Selecting a crystal from crystals of space group P-4m2 by its elastic constant C44

This section asks which of 12 crystals of space group P-4m2 reaches an elastic constant C44 of 20 GPa, to within 3 GPa. Candidates are calculated one by one with PET-MAD-S 1.6 in UPET.

Earlier calculations provide the mean nearest-neighbour distance of the candidates. The following table summarises them.

```
candidate   mean nearest-neighbour distance (Å)
RbInPbP2                                  2.923
Pb3C                                      2.564
B2PN                                      1.745
AlBAs2                                    2.226
AlIn5As6                                  2.599
La2CuPdSb4                                2.951
Hf2CuAuSi4                                2.609
ScInN2                                    2.125
Ge3Sn                                     2.535
Ge3C                                      2.159
Hg4Te3Se                                  2.793
Mg4Te3S                                   2.682
```

Among crystals of space group P-4m2, a larger mean nearest-neighbour distance mostly goes with a lower elastic constant C44, as earlier results show. The search uses this to choose the next candidate. The first candidate is ScInN2. Its elastic constant C44 comes out as 71 GPa. Since the result lies above the target, a crystal with a larger mean nearest-neighbour distance is taken next: Ge3Sn, at 2.535 Å, which gives 36 GPa. A straight line through the last two points indicates a mean nearest-neighbour distance of about 2.722 Å, and Mg4Te3S, whose mean nearest-neighbour distance of 2.682 Å is the nearest among the rest, returns 20 GPa. The result meets the target of 20 GPa within the tolerance. This crystal is the one sought, and the search ends after three runs.